**Candidates among films with (001) faces for a chosen ionisation energy**

Among 9 films with (001) faces, one with an ionisation energy of 5.880 eV (tolerance 0.100 eV) is sought. The ionisation energy is calculated candidate by candidate using LDA in CP2K 2026.2. The crystal structures were relaxed beforehand with PBEsol.

The band gap of each candidate, known from earlier calculations, is listed below.

| candidate | crystal structure | film | band gap (eV) |
|---|---|---|---|
| RbCl(001) | rock salt | 19.6 Å | 4.517 |
| ZrSO(001) | P2_13 | 5.7 Å | 2.222 |
| Ga2AsP(001) | C2/m | 6.7 Å | 0.550 |
| K2MnF4(001) | I4/mmm | 13.1 Å | 1.025 |
| Sc2SnO5(001) | Cmcm | 10.4 Å | 3.205 |
| ScInN2(001) | I4_1/amd | 9.1 Å | 0.173 |
| SiGe(001) | C2/m | 20.1 Å, H-capped | 0.758 |
| Sc2AlN3(001) | I4/mmm | 6.5 Å | 0.617 |
| SiGeN2O(001) | P2_1 | 14.4 Å | 2.809 |

For films with (001) faces, previous results suggest that the ionisation energy is mostly higher when the band gap is larger, and the candidates are chosen with this in mind. First, SiGeN2O(001) is calculated: 6.835 eV. The result exceeds the target, so a crystal with a smaller band gap is needed. K2MnF4(001), with 1.025 eV, gives 2.372 eV. The last two results, joined by a straight line, reach the target at a band gap of approximately 2.427 eV. The next candidate is therefore ZrSO(001) (2.222 eV), giving 5.757 eV. Search closed after three runs. On the evidence gathered, the wanted band gap should lie between 2.222 eV and 2.809 eV. None of the candidates not yet calculated falls in that window. Of those calculated, ZrSO(001) came nearest, at 5.757 eV.